Among 11 crystals that contain germanium, we look for one whose minimum direct gap is 1.440 eV, to within 0.100 eV. Each candidate is calculated separately with optB88-vdW, using CP2K. We take the crystal structures as relaxed earlier with PBEsol. The table below lists the mean atomic mass of each candidate, which is already known.

```
candidate          structure  mean atomic mass (u)
Si3GeO8                 Immm                    24
HfGeO3      cubic perovskite                    60
TiGeO4                P2_1/c                    31
Ti2Pt2SiGe               R3m                    98
Si3Ge3N8                  P3                    30
SiGe                wurtzite                    50
Si4Ge                    R3m                    37
SiGe                      Cc                    50
SiGeN2O                 P2_1                    29
Si3GeSnC3                 C2                    39
SiGe                P6_3/mmc                    50
```

The choice is guided by what earlier results show for crystals that contain germanium. Within this group, a higher mean atomic mass mostly comes with a smaller minimum direct gap.

We start the search with SiGe (Cc) and obtain 0.760 eV.

We are below the target, and a crystal with a lower mean atomic mass comes next: Si3GeSnC3, at 39 u. Its result is 0.675 eV.

With Si3GeSnC3, the value moved away from the target rather than towards it. The mean atomic mass alone does not settle the question, so the search continues. We are below the target, and a crystal with a lower mean atomic mass comes next: SiGeN2O, at 29 u. Its result is 3.767 eV.

From a linear estimate based on the last two runs, the target should lie at a mean atomic mass near 37 u. The closest candidate left is Si4Ge, with 37 u. Its result is 1.362 eV.

With this, the target of 1.440 eV is met, and the search among the crystals ends.